Goal: a band gap of 1.5 eV for SrCaPCl (P4/mmm), within 0.1 eV, by adjusting the thickness of a film with (110) faces. All runs use r2SCAN in VASP. The available settings are 6.1, 9.1, 12.1 and 15.2 Å. I cannot run the calculation at any other value.

Starting at 12.1 Å, I get 1.0 eV. This is too low. To learn which way to move, I run a second point at 9.1 Å, which gives 1.2 eV. Still short of the target, I go further in the same direction, to 6.1 Å, which gives 1.5 eV. The value is within the tolerance, which completes the search in three runs.